Here we search for the share of Mg replaced by Li at which the lattice parameter c of MgAg (CsCl type) equals 5.661 Å to within 0.020 Å, using PBE in VASP 6.6.1. The settings we can compute are limited to 0, 33.3, 66.7 and 100 %.

The starting point is 100 %, with a result of 5.500 Å.

A first run at the outermost setting gave a value that was too low. The only way to go from there is toward the other end, so we tried 66.7 % next and got 5.606 Å.

We are getting closer but have not reached the target yet, so we continue to 0 %, which gives 5.781 Å.

A straight line through the last two runs reaches the target at about 46 %. The nearest available setting is 33.3 %, which gives 5.728 Å.

The search ends without a match. Results for 33.3 % and 66.7 %, two neighbouring settings, fall on either side of 5.661 Å, and neither is close enough. The nearest is 66.7 %, which gave 5.606 Å. Interpolating linearly between them gives about 52 % for the target.